I wanted to find which of 14 crystals that contain cadmium has a Debye temperature of 223 K, within 10 K, calculating the Debye temperature for one candidate at a time with MACE-MPA-0 in MACE.

I start from the mean nearest-neighbour distance of the candidates, which earlier calculations have already determined. The values are listed below.

```
candidate	structure	mean nearest-neighbour distance (Å)
MgCr4CdSe8	F-43m	2.57
MgCdS2	P-3m1	2.67
Mg2ZnCdAgAu	P3m1	2.79
LaCd2Ge2	P-3m1	2.85
Zn2CdO3	P6_3mc	2.03
Mg3Zn4CdO8	P3m1	2.00
CdGe2SnO7	C2	1.83
YCdBrO2	P2_1/m	2.33
MnCd2Cu	P4/mmm	2.81
CdCoSe2	Cm	2.45
Zn5CdTeS5	P3m1	2.41
Li4MgCdO4	C2/m	2.00
Zn5CdSeS5	P3m1	2.38
ZnCdSb2O7	Imma	2.04
```

To choose among the candidates, I rely on earlier results for crystals that contain cadmium, which show that those with a larger mean nearest-neighbour distance mostly have a lower Debye temperature. I began with CdGe2SnO7, whose Debye temperature I calculated as 389 K. To bring the value down, I picked YCdBrO2, with a larger mean nearest-neighbour distance (2.33 Å), and got 220 K. With this result inside the tolerance, I have found the crystal, after two runs.